Here we're looking for the share of Ga replaced by In that gives AlGa3O6 (Cm) a lattice parameter a of 13.1603 Å, within 0.0300 Å. The calculations are done with MACE-MPA-0 in MACE. Keep in mind that the choices are 0, 33.3, 66.7 and 100 %. We can't do a run at any other setting.

At 33.3 %, the result is 12.7218 Å. The value is below the target, but one run doesn't tell us which way to move. At 66.7 % we get 13.1088 Å.

That moved us toward the target but not all the way, so we push on to 100 %. It gives 13.2524 Å. At this point there's nothing left to try: 66.7 % and 100 % are neighbours, 13.1603 Å lies between their results, and both are outside the tolerance. The nearer one is 66.7 %, giving 13.1088 Å. A linear estimate places the target at about 79 %.